At which share of Mg replaced by Zn does the formation energy of Mg3Si2GeP6 (P31m) reach -0.1845 eV/atom, within 0.0010 eV/atom? I answer this with PBEsol calculations in VASP. Calculations can be run at 0, 33.3, 66.7 and 100 %, but not at values in between or beyond these.

The run at 66.7 % comes first and gives -0.1614 eV/atom. The value is above the target. With a single run I cannot tell which direction lowers it, so I try 33.3 % next and get -0.1689 eV/atom. That moved toward the target without reaching it. I continue in the same direction to 0 % and get -0.1840 eV/atom. The search is complete after three runs, as the result falls within the tolerance.

Below is the full list of runs described above, from first to last.

```json
[
  {"share replaced (%)": 66.7, "formation energy (eV/atom)": -0.1614},
  {"share replaced (%)": 33.3, "formation energy (eV/atom)": -0.1689},
  {"share replaced (%)": 0, "formation energy (eV/atom)": -0.1840}
]
```